### Effect of pressure on the volume per atom of ZrGeO4 (I4_1/a)

Target: a volume per atom of 9.95 Å³ for ZrGeO4 (I4_1/a), within 0.03 Å³. Setting varied: pressure. Method: PET-OMAD-S in UPET 0.3.1. Values are available at 0, 5, 10 and 15 GPa. Other settings have no entries.

Run 1 is at 0 GPa. The result is 10.39 Å³.

The last value was too high. It is known that pressure lowers the volume per atom. The next run therefore uses 10 GPa, and the result is 9.96 Å³. The target is met within the tolerance. The search ends after two runs.